This search looks for a crystal with a density of 6.4 g/cm³, within 0.3 g/cm³, among 11 crystals of space group P6/mmm that contain niobium. The density is calculated with PBE in VASP, one candidate at a time. Each candidate's mean atomic mass is available before the search starts. The values are as follows.

```
candidate   mean atomic mass (u)
Nb2SiB2                    47.10
HoNb2As3                   95.92
NbAl2C2                    34.18
SmNb                      121.63
NbW2                      153.53
Nb2Sb3F                    95.02
YNb2O5                     44.34
Nb2SiN                     56.98
NaHf3NbBi3                159.79
Nb2SiO3                    43.65
Rb2Nb                      87.95
```

The choice of candidates is guided by earlier results for crystals of space group P6/mmm that contain niobium. In these, the density is mostly higher when the mean atomic mass is higher. The search begins with HoNb2As3, which gives a density of 7.8 g/cm³. The target is lower than this result. The next choice is Rb2Nb, whose mean atomic mass is lower, at 87.95 u. It gives 3.7 g/cm³. A straight line through the last two results puts the target at a mean atomic mass of about 93.20 u. Among the remaining candidates, Nb2Sb3F comes nearest, at 95.02 u. It gives 6.6 g/cm³. Its result matches the target of 6.4 g/cm³ within the tolerance. This crystal is the one sought.